Screening crystals that contain tellurium for a chosen volume per atom

Among 14 crystals that contain tellurium, I searched for one with a volume per atom within 0.4 Å³ of 28.8 Å³, calculating the candidates one at a time with Stillinger-Weber in LAMMPS.

The mean atomic mass of each candidate is already known and is listed below.

```json
[
  {"candidate": "Zn3Cd3Te5Se (Cm)", "mean atomic mass (u)": 104.20},
  {"candidate": "CdHg3Te4 (R3m)", "mean atomic mass (u)": 153.07},
  {"candidate": "Zn4Hg5Te6S3 (P1)", "mean atomic mass (u)": 118.12},
  {"candidate": "Zn5TeSeS3 (C222)", "mean atomic mass (u)": 62.97},
  {"candidate": "Cd2HgTe3 (Imm2)", "mean atomic mass (u)": 134.70},
  {"candidate": "Cd6Te3Se2S (P3m1)", "mean atomic mass (u)": 103.94},
  {"candidate": "HgCdTe2 (Pmc2_1)", "mean atomic mass (u)": 142.05},
  {"candidate": "ZnCd3Te2SeS (Pmm2)", "mean atomic mass (u)": 96.11},
  {"candidate": "Zn2Hg2Te2SeS (P3m1)", "mean atomic mass (u)": 112.27},
  {"candidate": "Zn2Hg2Te3Se (Pm)", "mean atomic mass (u)": 124.21},
  {"candidate": "Cd3TeSeS (Cm)", "mean atomic mass (u)": 95.98},
  {"candidate": "Zn2Hg4Te3S3 (P3m1)", "mean atomic mass (u)": 117.67},
  {"candidate": "Zn3TeSeS (P3m1)", "mean atomic mass (u)": 72.46},
  {"candidate": "Cd5Hg3Te6SeS (P1)", "mean atomic mass (u)": 127.53}
]
```

I relied on a trend seen in earlier results for crystals that contain tellurium: where the mean atomic mass is higher, the volume per atom is mostly larger as well. My first calculation was for Zn3TeSeS. The result is 23.8 Å³. Too low, so I looked for a higher mean atomic mass and took Cd6Te3Se2S (103.94 u). The result is 30.2 Å³. A straight line through the last two results puts the target at a mean atomic mass of about 97.05 u. Of the remaining candidates, ZnCd3Te2SeS comes closest (96.11 u), and it gives 28.6 Å³. This crystal meets the target of 28.8 Å³, and I ended the search here.